Finding a crystal with a chosen transverse speed of sound among crystals that contain aluminium

The question is which of 12 crystals that contain aluminium has a transverse speed of sound of 4.359 km/s, within 0.100 km/s. The transverse speed of sound is calculated with PET-MAD-S 1.6+D3(BJ) in UPET, one candidate at a time. For each candidate, the mean nearest-neighbour distance is known from earlier work. The table lists them.

```
candidate      structure  mean nearest-neighbour distance (Å)
Al2PN                R3m                                2.016
Al6Sb2As3P          Pmm2                                2.490
AlGaB2N4            Amm2                                1.688
Al3GaIn2N6          P31c                                1.933
Al3Ga3Sb3As2P       P31m                                2.466
V2AlBiO8             P-1                                1.794
Al2Ga2InN5            Cm                                1.917
Al2GaIn2Sb5         Imm2                                2.678
AlGa4As5             I-4                                2.442
Al4GaN5              R3m                                1.889
Al2Ga2InP5            Cm                                2.368
YAlGa3In3N8           Pm                                1.992
```

Among crystals that contain aluminium, a larger mean nearest-neighbour distance has mostly gone together with a lower transverse speed of sound in earlier results, and we can use that to pick candidates.

First up is Al3GaIn2N6, with a transverse speed of sound of 4.225 km/s. That is too low, so the next candidate should have a smaller mean nearest-neighbour distance: Al4GaN5, with 1.889 Å. It gives 5.728 km/s. The result is above the target, so I moved to a crystal with a larger mean nearest-neighbour distance, namely Al2Ga2InN5 (1.917 Å). That gives 4.413 km/s. So this crystal is the one, found after three runs.